Which of the crystals of space group I-42m reaches the wanted band gap

Using VASP with r2SCAN+rVV10, the workflow calculates the band gap of 10 crystals of space group I-42m one by one until it finds a value of 4.452 eV, within 0.200 eV. The structures used here were relaxed beforehand with PBE, a separate method from the one used for the properties.

The table below gives the mean atomic mass of each candidate, which is available before the search begins.

| candidate | mean atomic mass (u) |
|---|---|
| NaMn2InSe4 | 70.45 |
| Al2GaInN4 | 36.82 |
| MnCu2SnS4 | 53.62 |
| LaYAl2O6 | 37.78 |
| SrCaHf2O6 | 58.07 |
| CdCu2SiTe4 | 97.25 |
| NaMn2InTe4 | 94.76 |
| SrCaZr2O6 | 40.61 |
| Zr3GeO8 | 39.52 |
| TiCdCu2Te4 | 99.72 |

Earlier results for crystals of space group I-42m indicate that a higher mean atomic mass mostly goes with a smaller band gap, and the workflow uses this to choose among the candidates. For TiCdCu2Te4, the first crystal calculated, the band gap is 0.496 eV. The result falls short of the target, so the search moves to SrCaZr2O6, whose mean atomic mass of 40.61 u is lower. It gives 4.260 eV. With this value the crystal meets the requirement, and no further candidates need to be calculated.